The task is to find which of 8 crystals of space group R3m that contain phosphorus has a density of 3.92 g/cm³, within 0.07 g/cm³. The density is calculated for one candidate at a time with PBE in VASP. To guide the choice, here is the mean atomic mass of every candidate, known before the search.

| candidate | mean atomic mass (u) |
|---|---|
| Y2CdP2Br2 | 73 |
| Al2GaIn4P7 | 57 |
| AlIn4P2N3 | 59 |
| Ga2SbP | 73 |
| In2SbP | 96 |
| Al2SbP | 52 |
| Al8Bi4As3P | 82 |
| Al5As2PN2 | 34 |

To choose the next candidate, the workflow relies on earlier results for crystals of space group R3m that contain phosphorus: in these, a higher mean atomic mass mostly comes with a higher density.

We start with Al5As2PN2, which gives 3.28 g/cm³. That is too low, so the next candidate has a higher mean atomic mass: Al2SbP, with 52 u. It gives 3.40 g/cm³. Since the value is too low, we pick AlIn4P2N3, whose mean atomic mass is higher at 59 u. The calculation gives 5.27 g/cm³. The linear estimate from the last two results is a mean atomic mass of about 54 u. We take Al2GaIn4P7, the nearest candidate left with 57 u, and obtain 3.96 g/cm³. That settles it after four runs: this crystal is the one we were looking for.